Finding the biaxial strain in the (001) plane that gives Ga3AlAs4 (Pm) the wanted band gap

The aim is to find the biaxial strain in the (001) plane at which Ga3AlAs4 (Pm) reaches a band gap of 0.63 eV, to within 0.01 eV. We use PBEsol calculations, run in GPAW 26.7.0. Calculations are only available at the following settings: -2, -1, 0, +1 and +2 %.

We start at 0 %, which gives 0.67 eV. The value is too high. With a single run we cannot yet tell the direction, so the next run is at -1 %, which gives 0.72 eV. A straight line through the last two runs reaches the target at about +0.8 %. The nearest available setting is +1 %, which gives 0.60 eV. The search ends without a match. Results for 0 % and +1 %, two neighbouring settings, fall on either side of 0.63 eV, and neither is close enough. The nearest is +1 %, which gave 0.60 eV. Interpolating linearly between them gives about +0.6 % for the target.

Below is the full list of runs described so far, in the order in which they were made.

```
strain (%)  band gap (eV)
0                    0.67
-1                   0.72
1                    0.60
```